Calculations with LDA in Quantum ESPRESSO were used to determine the pressure at which BaTiO3 (Amm2) attains a refractive index of 2.55, within 0.01. The crystal structures used here had previously been relaxed with PBEsol. Within this study, runs can be made at 0, 2.5, 5 and 10 GPa and at no other setting.

Our initial setting of 0 GPa gives 2.48. 5 GPa was tried next, because the first run, made at the end of the range of settings, gave a value that was too low and left candidates on one side only. It gave 2.54. This lies within the tolerance, and the search for 2.55 ended after two runs.